**Which of the crystals of three elements has the wanted mean nearest-neighbour distance**

Among 9 crystals of three elements, we look for one that reaches a mean nearest-neighbour distance of 2.509 Å, within 0.007 Å, calculating each candidate with PBE in Quantum ESPRESSO 7.5. The known mean atomic mass of all candidates appears in the following table.

\begin{tabular}{lrr}
\hline
candidate & structure & mean atomic mass (u) \\
\hline
NbMnN & I4\_1md & 53.95 \\
MgVHg6 & P-6m2 & 159.85 \\
TiFeS2 & P-3m1 & 41.96 \\
CoPd3Si8 & Cmmm & 50.24 \\
AuIrGe2 & Pmn2\_1 & 133.61 \\
Mn2FeIr & Heusler & 89.49 \\
Fe6PtSi & P4/mmm & 69.78 \\
CoMoSi & P-62m & 60.99 \\
Mg2SeS & R3m & 39.91 \\
\hline
\end{tabular}

Earlier results for crystals of three elements show that those with a higher mean atomic mass mostly have a larger mean nearest-neighbour distance, and this guides the choice of the next candidate. A first calculation for MgVHg6 yields 3.095 Å. A lower mean atomic mass should bring the value down, so we try Fe6PtSi (69.78 u) and find 2.510 Å. That matches the target of 2.509 Å, and the search stops after two runs.